### Tuning the Fermi velocity of Mo2C (CdI2 type) by biaxial strain in the (10-10) plane

The aim is to find the biaxial strain in the (10-10) plane that gives Mo2C (CdI2 type) a Fermi velocity of 6.33 ×10⁵ m/s, to within 0.02 ×10⁵ m/s. Runs with r2SCAN+rVV10 in the unnamed plane-wave code settle the question. Runs are available only at the following settings: -1.5, -0.75, 0, +0.75 and +1.5 %.

The first run, at -0.75 %, gives 6.66 ×10⁵ m/s. That is too high. One run does not show which way to go, so a second run follows at +0.75 %. It gives 6.45 ×10⁵ m/s.

The last two runs, joined by a straight line, give an estimate of about +1.61 %. The next run therefore goes to +1.5 %, the nearest available setting, giving 6.32 ×10⁵ m/s. That is within the tolerance of the target, so the search ends after three runs in total.